The aim is to find the biaxial strain in the (001) plane at which the band gap of InP (zinc blende) reaches 0.504 eV within 0.020 eV. Each run uses PBEsol in VASP 6.6.1. Only the settings -1, 0, +1 and +2 % are available for calculation.

At 0 %, the first run yields 0.566 eV.

The value lies too high. To find which way to go, the next run is at +1 %, and it gives 0.454 eV. The search ends without a setting that meets the tolerance. The two neighbouring settings 0 % and +1 % bracket the target of 0.504 eV. Their results both lie outside the tolerance. The closest result is 0.454 eV, obtained with +1 %. Interpolating linearly between them gives about +0.6 %.